At what share of S replaced by As does NaLiMn2S4 (Pmm2) reach a lattice parameter c of 7.660 Å, within 0.030 Å? Calculations with PBE in GPAW can answer that, as follows. Of all the settings one might want, only 0, 6.25, 12.5 and 25 % can actually be computed.

The first calculation is at 25 % and yields 8.349 Å. At an end of the range, the first value was too high. There is nothing further out to try, so the search steps inward to 12.5 %, where the value is 7.770 Å. The result moved toward the target but did not reach it. A run further along, at 6.25 %, gives 7.723 Å. The change was in the right direction, only too small. Continuing to 0 % gives 7.651 Å. That is within tolerance of the target, so the search stops here.

To keep track, this table collects each run mentioned above in chronological order.

```
share replaced (%)  c (Å)
25                  8.349
12.5                7.770
6.25                7.723
0                   7.651
```